### Screening crystals that contain nitrogen by shear modulus

Suppose we need a shear modulus of 84 GPa, within 8 GPa, and have 11 crystals that contain nitrogen to choose from. Using HSE06 in the unnamed code, we calculate the shear modulus of one candidate after another.

Here is the mean nearest-neighbour distance of each candidate, as found in earlier calculations.

```
candidate	structure	mean nearest-neighbour distance (Å)
TaN	WC type	2.22
GaIn4N5	R-3m	2.27
MgZn3C4N8	R-3m	1.46
MgWN2	P6_3/mmc	2.12
Sc3AlN4	P-43m	2.00
TiGeN2O	Cc	1.79
MgHfN2	P3m1	2.07
AlN	zinc blende	1.89
VMo2N3	R32	2.11
PNO	I2_12_12_1	1.57
Si2Ge3SnN8	Pm	1.79
```

Among crystals that contain nitrogen, a larger mean nearest-neighbour distance mostly goes with a higher shear modulus, according to earlier results. This helps us choose.

Candidate one is MgZn3C4N8, and its shear modulus is 33 GPa. That is too low, so the next crystal should have a larger mean nearest-neighbour distance: PNO, with 1.57 Å. It gives 59 GPa. This lies below the target. A crystal with a larger mean nearest-neighbour distance comes next, namely Si2Ge3SnN8 (1.79 Å), and the result is 83 GPa. So this is the crystal we wanted, found after three runs.